Determination of the biaxial strain in the (0001) plane at which Cd2TeSe (R3m) attains a specified volume per atom

The volume per atom of Cd2TeSe (R3m) is to be brought to 30.493 Å³, within 0.100 Å³, by adjusting the biaxial strain in the (0001) plane. Each run is a PET-OMat-S+D3(BJ) calculation in UPET. Results can be obtained at -3, -1.5, 0, +1.5 and +3 % and at no other setting.

A first run at 0 % gives 31.604 Å³.

The search has so far produced a value that is too high. Because stretching a crystal usually gives it more volume, it proceeds to -3 %, where the result is 30.538 Å³. The setting -3 % gives 30.538 Å³, which meets the target. In all, two runs were needed.